Searching among crystals that contain zirconium for a given shear modulus

This section searches 11 crystals that contain zirconium for a shear modulus of 141 GPa, with a tolerance of 6 GPa. The shear modulus is calculated for each candidate in turn, with PET-MAD-S 1.6 in UPET. Earlier calculations provide the formation energy for all candidates, shown in the table.

```
candidate	structure	formation energy (eV/atom)
CaZrAg2Pb2	P-62m	-0.2678
ZrHfH4	Fd-3m	-0.5584
ZrTaN2	P-6	-1.5047
YZrHf2	P-6m2	0.0796
Zr3NbB8	P6/mmm	-1.0085
Zr2HfTiN4	C2/m	-1.9430
ZrPd3Si3Ge	Pm	-0.4214
ZrSnSe2S2	Cm	-1.0495
ZrTaN2	P-6m2	-1.6439
ZrHfTiRuN4	P2/m	-1.3678
Zr3HfSi4C8	Cm	-0.1658
```

For crystals that contain zirconium, earlier results suggest that the shear modulus is mostly lower where the formation energy is higher. The choice of candidates follows this trend.

For the first candidate, CaZrAg2Pb2, the result is 25 GPa. The value falls short of the target. Next is ZrTaN2 (P-6), which has a lower formation energy (-1.5047 eV/atom), and it gives 145 GPa. This is the crystal the search was looking for, found after two runs.